At what share of Al replaced by Ga does LiAlO2 (R3m) have a density of 3.126 g/cm³, within 0.070 g/cm³? This is determined by calculation, using MACE-MPA-0 in MACE. Calculations can only be run at the following settings: 0, 33.3, 66.7 and 100 %.

The first run, at 100 %, gives 3.999 g/cm³. Because the first setting was at the edge of the range and its value was too high, the remaining settings all lie in one direction. 33.3 % follows and returns 3.108 g/cm³.

This is within tolerance of the target, so the search ends after two runs. For exactly 3.126 g/cm³, interpolation between the runs gives a setting of about 34.6 %.